Search for the share of Al replaced by Cd that brings the distance to the site's neighbours of ScAlN2 (P3m1) to 2.2758 Å, within 0.0070 Å. The values are calculated with PBE in VASP 6.6.1. The set of possible settings is fixed. It consists of 0, 11.11, 16.67 and 25 %.

At 0 %, the first run gives 1.9674 Å.

A value that is too low at an end setting leaves one direction open. The search takes that direction. 11.11 % gives 2.2802 Å.

The tolerance is met. The search stops here.

The runs, interpolated, place exactly 2.2758 Å near 10.95 %.